## Looking through crystals that contain arsenic for the right volume per atom

The task is to pick out, from 13 crystals that contain arsenic, one with a volume per atom of 23.40 Å³ within 0.50 Å³. The candidates are calculated singly with PBEsol in VASP. Here is the mean atomic mass of each candidate, which we already know:

```
candidate	mean atomic mass (u)
FeAs2 (Pnnm)	68.6
Mg2BiAs2 (Immm)	81.5
As2Se (P1)	76.3
Ta3Au2AsO13 (R3m)	64.2
ScAl2As3 (Immm)	53.9
Ga8Sb3As5 (R3m)	81.1
Ba2AsP3 (Pmm2)	73.8
In3As (Cu3Au type)	104.8
TlAsF4 (P4/mmm)	59.2
BAs (I-4m2)	42.9
Li3AsF6 (Fm-3m)	21.0
Ga2SbAs (Ima2)	84.0
SbAs (R-3m)	98.3
```

Earlier results for crystals that contain arsenic show that those with a higher mean atomic mass mostly have a larger volume per atom. We use this to guide the choice. The first candidate is As2Se, and it gives 21.86 Å³. The result is below the target, so the next pick has a higher mean atomic mass. That is Ga2SbAs, with 84.0 u, and it gives 25.61 Å³. From the last two points, a straight line suggests a mean atomic mass of about 79.5 u. We picked Ga8Sb3As5, the closest remaining candidate at 81.1 u, and got 24.86 Å³. The search ends here without a match. Going by the results so far and the rule that guided the search, the crystal we want should have a mean atomic mass between 76.3 u and 81.1 u, but none of the untried candidates falls in that range. The closest result came from Ga8Sb3As5, at 24.86 Å³.